Which of 10 sheets that contain tellurium has a minimum direct gap of 2.0 eV, within 0.1 eV? Candidates were calculated one at a time using PBE+D3(BJ) in GPAW 26.7.0.

Earlier calculations had given the following values of mean nearest-neighbour distance for the candidates.

```
candidate	form	mean nearest-neighbour distance (Å)
ScSbTeSe2	single layer	2.8003
ZrMoTeO8	2 layers	1.8091
Sb2Te2Se	parallel, Se over Sb	2.9425
Mo2TeSeS2	single layer	2.4793
Bi2Te2S	parallel, Te over S	3.0058
BiTeI	3 layers	3.1148
GaTe	turned 180°, Te over a hollow	2.5651
BiSbTe2Se	parallel, Te over Sb	3.0060
Mo5Te3Se7	2 layers	2.5639
BiSbTe3	3 layers	3.0532
```

Among sheets that contain tellurium, earlier data showed mean nearest-neighbour distance and minimum direct gap mostly moving in opposite directions: a larger mean nearest-neighbour distance usually meant a smaller minimum direct gap. Candidates were picked accordingly.

The initial candidate, GaTe, yielded a minimum direct gap of 1.2 eV. To bring the value up, a smaller mean nearest-neighbour distance was needed. Mo2TeSeS2, at 2.4793 Å, was calculated and returned 1.5 eV. Too low. The next candidate, ZrMoTeO8, had a smaller mean nearest-neighbour distance (1.8091 Å) and gave 3.2 eV. The search ended without a match. Based on the results so far and the rule that guided the search, the wanted crystal was expected to have a mean nearest-neighbour distance between 1.8091 Å and 2.4793 Å, but none of the untried candidates fell in that range. The closest result was that of Mo2TeSeS2, at 1.5 eV.